Among 11 crystals of space group P-4m2, the aim was to find one whose volume per atom is 16.987 Å³, give or take 0.900 Å³. Each candidate was calculated in turn with PBE, using VASP. The mean atomic mass of each candidate, which was already available, is shown in the table that follows.

```
candidate,mean atomic mass (u)
Mg2PCl,28.8
HfCoNi,98.7
HfNb2SnO8,50.9
ScTaO4,48.3
In4Sb3As,112.4
MgZnO2,30.4
Zr2Co2BiSb,105.2
CdFeTe2,105.9
ZrW3O8,64.2
Rb3K3Au2O2,80.0
Al3C2F,20.7
```

Among crystals of space group P-4m2, a higher mean atomic mass usually goes with a larger volume per atom, at least in earlier results. That steered which candidates I picked.

First up was ScTaO4, at 10.832 Å³. With the result too low, I turned to ZrW3O8, which has a higher mean atomic mass (64.2 u), and obtained 12.084 Å³. Being below the target, this pointed towards a higher mean atomic mass, so I took Rb3K3Au2O2 next, with a mean atomic mass of 80.0 u, and got 32.831 Å³. I've come to the end of the search without finding a match. Going by the results so far and the rule we've been searching by, the crystal we want should have a mean atomic mass between 64.2 u and 80.0 u, but none of the candidates I haven't yet tried falls in that range. Over three runs in all, the nearest I got was ZrW3O8, at 12.084 Å³.